Out of 9 crystals of three elements, the search looks for one with an effective electron mass of 0.29 mₑ ± 0.02 mₑ. Each candidate is calculated in turn with revTPSS in VASP 6.6.1. Prior to these calculations, all structures had been relaxed using HSE06. The minimum direct gap of each candidate is known from earlier calculations and is listed below.

```
candidate  structure  minimum direct gap (eV)
Sr2MgSb2      Cmc2_1                     1.17
CuInS2          R-3m                     1.31
YCuS2           R-3m                     2.35
AlCuS2          R-3m                     2.05
ScCuS2          R-3m                     1.95
Ga3Sb2As5       Imm2                     1.17
GaCuS2          R-3m                     1.41
MgGeS3           R-3                     1.32
Ag2SiSe3      Cmc2_1                     1.01
```

Earlier results for crystals of three elements show that those with a larger minimum direct gap mostly have a larger effective electron mass. This guides the choice of the next candidate.

The first candidate is Ag2SiSe3, with an effective electron mass of 0.13 mₑ.

Too low, so the search moves to a larger minimum direct gap. GaCuS2, with 1.41 eV, gives 0.31 mₑ.

As the result falls within the tolerance, this crystal is the one the search was for.